Target band gap of SiC (zinc blende): scan over thickness of a hydrogen-capped film with (110) faces

Calculations with PBEsol in Quantum ESPRESSO were used to find the thickness of a hydrogen-capped film with (110) faces giving SiC (zinc blende) a band gap of 1.969 eV, within 0.050 eV. Only the settings 4.6, 7.7, 10.8 and 13.9 Å were available for the runs.

At 4.6 Å, the first run gave 2.552 eV. After the first run at an extreme setting gave a value that was too high, the search was limited to settings on one side. The result for 7.7 Å was 1.935 eV. The value lay within the tolerance, which ended the search.